Screening films with (010) faces that contain gold for a chosen work function

The search covers 17 films with (010) faces that contain gold, with a work function of 4.662 eV, within 0.090 eV, as the aim. One candidate at a time is calculated with PBEsol in VASP 6.6.1.

For each candidate the mean nearest-neighbour distance is known from earlier calculations and appears in the following table.

| candidate | crystal structure | film | mean nearest-neighbour distance (Å) |
|---|---|---|---|
| NiCu3Au2(010) | – | 11 Å, Au at the surface | 2.4969 |
| In3AuSn(010) | Cm | 3.5 Å | 2.8936 |
| InAg4AuSn2(010) | – | 10 Å, Au at the surface | 2.7753 |
| Mn3AuPd2(010) | Cmmm | 18.1 Å | 2.6823 |
| Ca3Au(010) | Pnma | 9.7 Å | 2.9849 |
| AgAuPt2(010) | C2/m | 4.2 Å | 2.6917 |
| CdAuSn8(010) | C222 | 17.7 Å | 2.8554 |
| Al5Cu4Au(010) | Cm | 4.1 Å | 2.5072 |
| AuPdSn4Bi4(010) | – | 12 Å, Bi at the surface | 2.8313 |
| CuAuSn2(010) | Imm2 | 15.7 Å | 2.6310 |
| AuPdSn8(010) | C222 | 11.5 Å | 2.7708 |
| AgAu(010) | Pmmn | 10.1 Å | 2.8400 |
| LaAu(010) | Cmcm | 17.0 Å | 3.0920 |
| La2Al6AuPt(010) | Cm | 6.5 Å | 2.6358 |
| In2AuSn2(010) | Fmm2 | 4.9 Å | 2.9665 |
| In4AuPdSn4(010) | – | 12 Å, In at the surface | 2.7830 |
| CuAuSn8(010) | C222 | 17.4 Å | 2.7446 |

Among films with (010) faces that contain gold, a larger mean nearest-neighbour distance has mostly come with a smaller work function in earlier results, which guides the selection. Starting with LaAu(010), the result is 2.734 eV. Since the result is too low, CuAuSn2(010) is taken next, with its smaller mean nearest-neighbour distance of 2.6310 Å. It gives 4.525 eV. This result is too low, so a crystal with a smaller mean nearest-neighbour distance is taken next: Al5Cu4Au(010), with a mean nearest-neighbour distance of 2.5072 Å. It gives 4.674 eV. This crystal is therefore the one sought, found after three runs.